## Finding the share of Ni replaced by Fe that gives ZnNi (P4/mmm) a chosen lattice parameter c

What share of Ni replaced by Fe brings the lattice parameter c of ZnNi (P4/mmm) to 3.35 Å? We accept anything within 0.01 Å and find it with SevenNet-l3i5 calculations in SevenNet 0.13.0. The settings we can run are 0, 6.25, 12.5 and 25 %, and those are the only ones available to us.

A first run at 25 % gives 3.41 Å. Since the first run sat at one end of the range and its value was already too high, there is only one direction left to go. So we move to 6.25 %, which gives 3.35 Å. This result is close enough to the target of 3.35 Å, which ends the search.